Target: a lattice parameter b of 3.6533 Å for Ni3PdSiGe (Pmma), within 0.0010 Å. Calculations with PET-OMat-S in UPET 0.3.1 search over pressure. The search is limited to runs at 0, 1.5, 3, 4.5 and 6 GPa.

At 0 GPa, the result is 3.6621 Å.
The current value is too high. As pressure usually shortens the lattice parameters, the search steps to 3 GPa and obtains 3.6499 Å.
A straight line through the last two runs reaches the target at about 2.2 GPa. The nearest available setting, 1.5 GPa, gives 3.6557 Å.
Between the neighbouring settings 1.5 GPa and 3 GPa the result passes 3.6533 Å, yet neither result is within tolerance. Closest: 1.5 GPa, with 3.6557 Å. Interpolating linearly gives about 2.1 GPa.

All runs, in the order made:

```
pressure (GPa)   b (Å)
0               3.6621
3               3.6499
1.5             3.6557
```